### Search over strain along [100] under uniaxial stress for a chosen volume per atom in Ga2In2SbP3 (Amm2)

Question: at which strain along [100] under uniaxial stress does the volume per atom of Ga2In2SbP3 (Amm2) reach 25.68 Å³, within 0.02 Å³? Answered by calculations with PBE in Quantum ESPRESSO. Only the following settings are open for runs: -2.4, -1.6, -0.8 and 0 %.

The first calculation, at 0 %, yields 25.90 Å³.

So far the value is too high. The next run uses -1.6 %, chosen because stretching a crystal usually gives it more volume. It gives 25.68 Å³.

The target was 25.68 Å³, and this result is within tolerance. Done.